We look for an electron affinity of 2.774 eV, to within 0.070 eV, among 8 films with (110) faces, calculating the candidates one by one with r2SCAN in GPAW.

The following table summarises what earlier calculations tell us about the band gap of each candidate.

```
candidate,crystal structure,film,band gap (eV)
SiO2(110),I-42d,7.1 Å,4.366
Zn3SO2(110),Cmc2_1,15.3 Å,2.098
Ba2YNbO6(110),Fm-3m,6.0 Å,2.722
BAs(110),zinc blende,16.9 Å,0.556
AlP(110),zinc blende,17.4 Å,1.527
CdSe(110),zinc blende,10.9 Å,1.623
CuCl(110),zinc blende,9.4 Å,1.448
CsYHgSe3(110),Cmcm,8.1 Å,2.607
```

For films with (110) faces, earlier results suggest that the electron affinity is mostly smaller where the band gap is larger. We let this guide the search. The first candidate is Ba2YNbO6(110), and its electron affinity comes out as 2.459 eV. The value is too low. Zn3SO2(110) has a smaller band gap, namely 2.098 eV, so it comes next, giving 4.487 eV. A straight line through the last two results puts the target at a band gap of about 2.625 eV. Of the candidates left, CsYHgSe3(110) comes nearest (2.607 eV), and it gives 2.784 eV. So this is the crystal in question, and no further candidates need to be checked.